The task is to pick from 8 crystals of space group P3m1 one whose elastic constant C12 is 38.08 GPa, to within 2.00 GPa. I run PET-OMat-S calculations in UPET for one candidate after another. I start from the volumes per atom found in earlier calculations, listed here for each candidate.

| candidate | volume per atom (Å³) |
|---|---|
| ScInPN | 19.802 |
| FeNiPt2 | 13.771 |
| InAgSn | 24.093 |
| SiPb3Se | 30.995 |
| Si5Sn3 | 25.565 |
| InCuAuBi | 22.600 |
| Al6SbAs5 | 24.597 |
| NiRhBiAs | 18.147 |

I choose using a trend from earlier results for crystals of space group P3m1: where the volume per atom is larger, the elastic constant C12 is mostly lower.

1. I begin with SiPb3Se and get an elastic constant C12 of 25.36 GPa.
2. Too low. I move to a smaller volume per atom and choose Si5Sn3 (25.565 Å³), which gives 36.27 GPa.

With this I have found the crystal for the target of 38.08 GPa after two runs.